The question: which of 12 crystals that contain palladium has a density of states near the Fermi level of 0.240 states/eV per atom, within 0.030 states/eV per atom? The density of states near the Fermi level is calculated with revPBE in SIESTA, one candidate at a time. Earlier calculations give the mean nearest-neighbour distance of each candidate. The table lists these values.

```json
[
  {"candidate": "NiPdPt2Si4", "structure": "Pm", "mean nearest-neighbour distance (Å)": 2.410},
  {"candidate": "CuPdSn8", "structure": "C222", "mean nearest-neighbour distance (Å)": 2.853},
  {"candidate": "PdPt3Si4", "structure": "Pm", "mean nearest-neighbour distance (Å)": 2.459},
  {"candidate": "Ni3PdGe4", "structure": "Pm", "mean nearest-neighbour distance (Å)": 2.418},
  {"candidate": "Pd4Si3Ge", "structure": "Pm", "mean nearest-neighbour distance (Å)": 2.499},
  {"candidate": "PdPt2RuSi4", "structure": "Pm", "mean nearest-neighbour distance (Å)": 2.453},
  {"candidate": "PdPtSi2", "structure": "Pmn2_1", "mean nearest-neighbour distance (Å)": 2.464},
  {"candidate": "LaPd2As2", "structure": "I4/mmm", "mean nearest-neighbour distance (Å)": 2.742},
  {"candidate": "FePd3", "structure": "Cu3Au type", "mean nearest-neighbour distance (Å)": 2.766},
  {"candidate": "MgPd3", "structure": "Cu3Au type", "mean nearest-neighbour distance (Å)": 2.830},
  {"candidate": "PdPt", "structure": "P4/mmm", "mean nearest-neighbour distance (Å)": 2.803},
  {"candidate": "Ni3Ag2PdSn2", "structure": "Pm", "mean nearest-neighbour distance (Å)": 2.698}
]
```

For crystals that contain palladium, mean nearest-neighbour distance and density of states near the Fermi level tend to rise together. A larger mean nearest-neighbour distance mostly means a higher density of states near the Fermi level. This trend steers the search.

First candidate: Ni3Ag2PdSn2, with a density of states near the Fermi level of 0.628 states/eV per atom.

The result is too high. Pd4Si3Ge has a smaller mean nearest-neighbour distance, namely 2.499 Å. It comes out at 0.280 states/eV per atom.

Linear estimate from the last two results: mean nearest-neighbour distance about 2.476 Å. Closest remaining candidate PdPtSi2 (2.464 Å) gives 0.251 states/eV per atom.

This crystal is the one sought. The search took three runs.